A step-by-step screen of crystals of space group P4/mmm that contain tungsten for a wanted density of states near the Fermi level

In this example we have 10 crystals of space group P4/mmm that contain tungsten and want to find one whose density of states near the Fermi level is 0.704 states/eV per atom, within 0.020 states/eV per atom. The density of states near the Fermi level is calculated for one candidate at a time, using PBEsol in Quantum ESPRESSO 7.5. The table below lists the mean nearest-neighbour distance of all candidates, taken from calculations done earlier.

```
candidate  mean nearest-neighbour distance (Å)
SrCaW2O6                                 2.134
Nb3W                                     2.800
K2ZrWS6                                  2.591
Ta2PtW                                   2.776
WMo3                                     2.712
TiRu2W                                   2.624
PtW                                      2.709
NbW3                                     2.751
HfWCN                                    2.179
TiTaAl5W                                 2.754
```

Earlier results for crystals of space group P4/mmm that contain tungsten show that those with a larger mean nearest-neighbour distance mostly have a higher density of states near the Fermi level as well, and we can use this to guide our choice. A first calculation for K2ZrWS6 gives 0.378 states/eV per atom. This is too low, so we next try a crystal with a larger mean nearest-neighbour distance: Nb3W, whose mean nearest-neighbour distance is 2.800 Å. It gives 1.082 states/eV per atom. From a linear estimate based on the last two results, the target lies at a mean nearest-neighbour distance of about 2.688 Å. Among those left, PtW is nearest (2.709 Å) and gives 0.718 states/eV per atom. That is close enough to 0.704 states/eV per atom, which makes this crystal the one we wanted. We needed three runs to find it.